The question is at which strain along [100] under uniaxial stress the density of Zr2HfTiN4 (Pmm2) reaches 8.457 g/cm³, within 0.010 g/cm³. Calculations with PBE in VASP 6.6.1 answer it. Calculations are available only at -1, 0, +1 and +2 %, so the answer must be chosen from these settings.

Starting at +2 % gives 8.343 g/cm³. Because stretching a crystal usually lowers its density, a value that is too low calls for a move to 0 %. That setting gives 8.439 g/cm³. As the previous step helped but did not suffice, the setting is moved on to -1 %. The result is 8.489 g/cm³. The target of 8.457 g/cm³ falls between the results for the neighbouring settings -1 % and 0 %, yet both miss it by more than the tolerance. The nearest result is 8.439 g/cm³ for 0 %. Linear interpolation places the target at about -0.4 %.